Worked exercise: using MEAM in LAMMPS 22 Jul 2025, determine the strain along [001] under uniaxial stress for which the uniaxial stress of FePt3 (P4/mmm) equals 2.28 GPa to within 0.20 GPa. The settings at which a run can be made are -1.6, -0.8, +0.8 and +1.6 %, and none besides.

A first calculation at -1.6 % yields -2.03 GPa. It is known that more stretching needs more tensile stress. With the present result too low, that points us towards +0.8 %, and the calculation there gives 1.11 GPa.

Drawing a straight line through the two most recent results, we expect the target near +1.69 %. We therefore run at +1.6 %, the closest setting to hand, and obtain 2.28 GPa. The run at +1.6 %, giving 2.28 GPa, satisfies the condition, and the search ends after three runs.